Among 13 crystals of three elements, we search for a minimum direct gap of 3.62 eV, with a tolerance of 0.10 eV. The minimum direct gap is calculated for one candidate after another, with LAK in VASP 6.6.1. The relaxation of the structures was done beforehand, with PBE. The following table lists the mean atomic mass of the candidates, which is already known.

| candidate | structure | mean atomic mass (u) |
|---|---|---|
| KScO2 | R-3m | 29.0 |
| Cd2TeSe | P-4m2 | 107.8 |
| GaInP2 | Pmc2_1 | 61.6 |
| La4Y2O9 | C2/m | 58.5 |
| Zn2P2O7 | C2/m | 27.7 |
| InAlN2 | I4_1/amd | 42.5 |
| HgAs2O6 | P-31m | 49.6 |
| Ca3SiO5 | R3m | 25.4 |
| Al4InN5 | R3m | 29.3 |
| Si2GeN4 | I-42d | 26.4 |
| InAlN2 | Pna2_1 | 42.5 |
| MgPb3Se4 | R-3m | 120.2 |
| Pb6SeS5 | C2/m | 123.5 |

For crystals of three elements, earlier results show that the mean atomic mass and the minimum direct gap mostly move in opposite ways. So a higher mean atomic mass points to a smaller minimum direct gap. I chose candidates with this in mind.

1. The search begins with GaInP2. Its minimum direct gap is 1.75 eV.
2. This is too low. So we pick a crystal with a lower mean atomic mass: Ca3SiO5, with 25.4 u. It gives 3.66 eV.

This is within the tolerance of the target. So this is the crystal we were looking for.